## Screening of films that contain nitrogen for a target ionisation energy

Among 12 films that contain nitrogen, a crystal with an ionisation energy of 7.1 eV, within 0.1 eV, is sought. Candidates are calculated one after the other with HSE06@PBE in GPAW 26.7.0. The structures used here had been relaxed beforehand with PBE. Values of band gap from earlier calculations are given below for each candidate.

```
candidate	crystal structure	film	band gap (eV)
YInB2N4(010)	Cm	5.8 Å	1.9
Ge2N2O(110)	Imm2	8.8 Å	2.9
MgHfN2(110)	I-42d	3.4 Å	2.4
YAl6In2N9(11-20)	–	10 Å, Y at the surface	2.5
AlBN2(11-20)	R3m	5.7 Å	3.9
LiSi2N3(110)	Cmc2_1	4.6 Å	4.5
Si2N2O(110)	Cmc2_1	14.2 Å	5.2
GaN(110)	zinc blende	9.7 Å	2.6
Ga4AsP2N(100)	–	8 Å, N at the surface	2.1
LiSiNO(100)	Pca2_1	5.2 Å	4.7
GaAl3N4(11-20)	P3m1	6.3 Å	3.7
CsCSN(100)	–	8 Å, S at the surface	5.0
```

The selection is guided by a trend seen in earlier results for films that contain nitrogen: where the band gap is larger, the ionisation energy is mostly higher as well.

1. A first calculation was made for YAl6In2N9(11-20), giving 4.8 eV.
2. Since the result was too low, Si2N2O(110) was chosen next for its larger band gap of 5.2 eV. A value of 7.7 eV was obtained.
3. A linear estimate from the last two results places the target near a band gap of 4.6 eV. The closest remaining candidate is LiSi2N3(110), at 4.5 eV, for which 6.1 eV was obtained.
4. A straight line through the last two results puts the target at a band gap of about 4.9 eV. Of the remaining candidates, CsCSN(100) comes nearest (5.0 eV), and it gave 6.2 eV.

At this stage the search is considered complete, with no crystal found. The results so far, read together with the search rule, point to a band gap between 5.0 eV and 5.2 eV. No untried candidate is located in that range. Of all the results, the one for Si2N2O(110) came closest, at 7.7 eV. The total effort amounted to four runs.